Which of 10 crystals that contain sulfur has a volume per atom of 11.455 Å³, within 0.500 Å³? To find out, the volume per atom is calculated with PBEsol in VASP for one candidate at a time.

The following table gives the mean atomic mass, known already, for all candidates.

| candidate | structure | mean atomic mass (u) |
|---|---|---|
| MgTiS3 | P1 | 33.67 |
| CsKSI3Br3 | R3m | 91.61 |
| ZnCS3 | R-3c | 34.71 |
| GaCuSeS | P-4 | 61.08 |
| Na2SnAs2S6 | P-3 | 46.08 |
| MgZn2CdSe2S2 | P2 | 61.19 |
| InS | rock salt | 73.44 |
| SrMnSO6 | P312 | 30.07 |
| Sr4Se3S | R-3m | 77.43 |
| AlAgTeS | P1 | 73.63 |

For crystals that contain sulfur, earlier results link a higher mean atomic mass to a larger volume per atom in most cases. The choice of the next candidate follows this rule. The first candidate is MgTiS3, whose volume per atom comes out at 19.265 Å³. With the last value too high, SrMnSO6 is taken next, as its mean atomic mass (30.07 u) is lower. The calculation yields 11.619 Å³. Since this falls within the tolerance, the search is complete and this crystal is the answer.